The task is to find, among 9 crystals that contain hydrogen, a crystal whose minimum direct gap is 4.770 eV within 0.200 eV. The calculations use GLLB-SC in GPAW 26.7.0. They are done one candidate at a time. The geometries come from an earlier relaxation with PBE.

The candidates and their known mean atomic mass:

```
candidate  structure  mean atomic mass (u)
BaTiTe2H2       Pmm2                  73.7
LiCuHBr          R3m                  37.8
CdHClO        P6_3mc                  41.2
MgH2SeO5        C2/c                  20.6
Na2SbH2Cl         Pm                  34.2
CaPbH4        Pmn2_1                  41.9
KNaTe2H2          Pm                  53.2
BaTiH2Se2       Pmm2                  57.5
YHO2          Pmn2_1                  30.5
```

For crystals that contain hydrogen, mean atomic mass and minimum direct gap tend to move in opposite directions. A higher mean atomic mass mostly means a smaller minimum direct gap. This trend steers the search. First candidate: KNaTe2H2, with a minimum direct gap of 4.533 eV. Too low. The next choice is CaPbH4, whose mean atomic mass is lower, at 41.9 u. Its result is 2.401 eV. CaPbH4 did not behave as the rule of thumb predicts. Its result is further from the target. The mean atomic mass is only part of the picture. We are below the target. We pick a crystal with a lower mean atomic mass. That is YHO2, with 30.5 u, and it gives 8.646 eV. The linear estimate from the last two results is a mean atomic mass of about 37.6 u. Among the remaining candidates, LiCuHBr is nearest, with 37.8 u. The result is 4.573 eV. This is the crystal we wanted. No further candidates are needed.